# Finding the biaxial strain in the (001) plane at which Nb2Pd3Se8 (Pbam) reaches a target band gap

We want a band gap of 1.049 eV for Nb2Pd3Se8 (Pbam), within 0.010 eV. The setting to change is the biaxial strain in the (001) plane. All runs are HSE06@PBE calculations in GPAW 26.7.0. The structures used here come from an earlier relaxation with r2SCAN. The available settings are -2, -1, 0, +1 and +2 %. Runs at any other setting are not possible.

The first setting is -2 %. It gives 0.915 eV. The first setting lies at the end of the range. Its value is too low. So the search continues on the one side that is left, with 0 %. This gives 1.046 eV. This meets the target. The search is over after two runs.